We have 10 crystals that contain lead and want one whose band gap is 1.51 eV, give or take 0.08 eV. The band gap is calculated with PBEsol in GPAW 26.7.0, one candidate at a time. All geometries come from an earlier relaxation with r2SCAN.

Each candidate's mean atomic mass is known in advance, and the list is below.

```
candidate,mean atomic mass (u)
Sn3Pb (I-42d),141
Sr2TiPbO6 (P4/mmm),53
KPb2Br5 (I4/mcm),107
NaPb2BiO6 (P4mm),74
SrTi2PbO6 (P4/mmm),49
CdPbSe2 (I4/mcm),119
CaSn2PbO6 (P4/mmm),58
Pb2TeS (P4/mmm),144
TaFePb2O6 (Pmm2),75
Si2GePbO8 (P3m1),39
```

Previous calculations on crystals that contain lead show a pattern: where the mean atomic mass is higher, the band gap is mostly smaller. This steers our choice.

1. We began with CdPbSe2, whose band gap comes out at 0.00 eV.
2. The result is below the target, so the next pick has a lower mean atomic mass. That is CaSn2PbO6, with 58 u, and it gives 1.56 eV.

So this is the crystal we were looking for, and the search ends after two runs.